Setting the density of YCrO3 (Pnma) by adjusting the biaxial strain in the (100) plane

Which biaxial strain in the (100) plane brings the density of YCrO3 (Pnma) to 5.69 g/cm³, give or take 0.01 g/cm³? The calculations below, done with MACE-MPA-0+D3(BJ) in MACE 0.3.16, settle it. Settings other than -2, -1, 0, +1 and +2 % could not be run, so only those values are covered.

Starting at 0 %, the result is 5.57 g/cm³.

So far the result is too low, and stretching a crystal usually lowers its density. That points to −1 %, and running it gave 5.63 g/cm³.

A straight line through the last two runs reaches the target at about −2.0 %. The nearest available setting is −2 %, which gives 5.69 g/cm³.

With that, the target is met within tolerance and no further runs are needed.